**Candidates among crystals that contain yttrium for a set effective hole mass**

Which of 12 crystals that contain yttrium has an effective hole mass of 2.710 mₑ, within 0.080 mₑ? The effective hole mass is calculated for one candidate at a time with PBE in SIESTA. The geometries come from a prior relaxation with PBEsol.

Known band gaps from earlier calculations, one per candidate:

| candidate | structure | band gap (eV) |
|---|---|---|
| Y2ZrHfO7 | Cm | 4.56 |
| LuYSi2O7 | C2 | 4.91 |
| Y2AlGaAs4 | Cm | 0.50 |
| YGaIn2N4 | I-4 | 1.15 |
| YSc2InN4 | I-4m2 | 0.71 |
| Y2ScAlGaN5 | Cm | 0.99 |
| YSc4InN6 | C2/m | 0.76 |
| YAl2GaN4 | Pm | 2.16 |
| YSc3GaN5 | Cm | 0.45 |
| LuYTa2O8 | P2 | 4.00 |
| CsYO2 | P6_3/mmc | 2.87 |
| YSc2GaN4 | Imm2 | 0.34 |

In earlier results on crystals that contain yttrium, the effective hole mass was mostly larger for those with a larger band gap. This trend guides the choice. The search starts with CsYO2, which yields 1.058 mₑ. To raise the value, the next choice has a larger band gap: LuYSi2O7, with 4.91 eV, giving 2.671 mₑ. This crystal is the match, and the search concludes.